### Finding the right pressure for a chosen density in WSbI (P-6m2)

The goal is a density of 10.1 g/cm³ for WSbI (P-6m2), give or take 0.1 g/cm³. The question is what pressure gets there. We use rev-vdW-DF2 calculations in Quantum ESPRESSO to find out. Runs were possible at a fixed set of settings only. These were 0, 1.5, 3 and 4.5 GPa.

At 0 GPa, the calculation gives 9.9 g/cm³. It is known that pressure raises the density. With the value too low, the search turns to 1.5 GPa. The result there is 10.2 g/cm³. The value is within the tolerance. No further runs are needed.